One at a time, 9 crystals that contain gallium are calculated with PET-OMat-S+D3(BJ) in UPET 0.3.1 until one shows a formation energy of −0.921 eV/atom, within 0.020 eV/atom.

For each candidate, earlier calculations give the mean nearest-neighbour distance shown in the table.

| candidate | structure | mean nearest-neighbour distance (Å) |
|---|---|---|
| Ga3InP4 | P-4m2 | 2.3878 |
| GaAlSb2 | R3m | 2.6580 |
| GaSe | P-6m2 | 2.4649 |
| Al2GaP2N | I-4m2 | 2.1539 |
| GaInS2 | P-6m2 | 2.4442 |
| AlGa2N3 | P6_3mc | 1.9203 |
| Al2GaInP4 | Pm | 2.3754 |
| Ga2In2Sb3As | Pm | 2.6099 |
| GaInSb2 | P3m1 | 2.7083 |

The choice is guided by earlier results for crystals that contain gallium: in these, a larger mean nearest-neighbour distance mostly comes with a higher formation energy. The search starts with Ga2In2Sb3As, which gives −0.082 eV/atom. Too high a result calls for a smaller mean nearest-neighbour distance, and AlGa2N3, with 1.9203 Å, gives −0.924 eV/atom. Since this is within the tolerance of the target value, this crystal is the one that was looked for, found after two runs.